**Tuning the mean nearest-neighbour distance of B5P3N2 (Imm2) by biaxial strain in the (010) plane**

The goal is a mean nearest-neighbour distance of 1.730 Å for B5P3N2 (Imm2), within 0.001 Å. We vary the biaxial strain in the (010) plane and calculate with PBE in VASP. Calculations are available only at 0, +1, +2 and +3 %.

Run one uses 0 % and gives 1.720 Å. Because stretching a crystal usually moves its atoms apart, a result that is too low points to +2 %. That setting gives 1.739 Å. Drawing a straight line through the last two results points to about +1.1 %. At the nearest setting, +1 %, the result is 1.730 Å. This value is close enough to 1.730 Å. The search is complete after three runs.